### Locating a given density among crystals of four elements

The question addressed was which of 14 crystals of four elements would have a density of 9.56 g/cm³ with a tolerance of 0.30 g/cm³. Calculations with PBE in VASP 6.6.1 were performed on one candidate at a time. For all candidates, the mean atomic mass was available beforehand. The values are listed below.

```
candidate            mean atomic mass (u)
Pt4PbBi2Sb (Pmm2)                   190.9
Nb2Co8CuMo (P-4m2)                   68.1
Ti4P2IBr (P-6m2)                     57.5
Zr2NbSiO8 (P-4m2)                    36.0
SnPbSO2 (Amm2)                       78.0
Mg6TeSe2S3 (P4/mmm)                  44.0
CdPb4Te4Se (R3m)                    153.1
BaYbPCl (R3m)                        94.2
LaVBN (P4/nmm)                       53.7
MgAlInS4 (Imma)                      42.0
ZnHgPb6Te8 (P2/m)                   158.1
AlCoAgIr (F-43m)                     96.5
GaPb2BiO6 (Fm-3m)                    78.9
BaCaNb2O6 (Amm2)                     45.9
```

Earlier work on crystals of four elements had shown a general tendency for a higher mean atomic mass to accompany a higher density, and the search followed this tendency.

The first calculation, for Nb2Co8CuMo, yielded 9.21 g/cm³.

To raise the result, a candidate with a higher mean atomic mass was selected, namely GaPb2BiO6 (78.9 u). It gave 9.44 g/cm³.

The crystal was therefore the one sought, and the search concluded.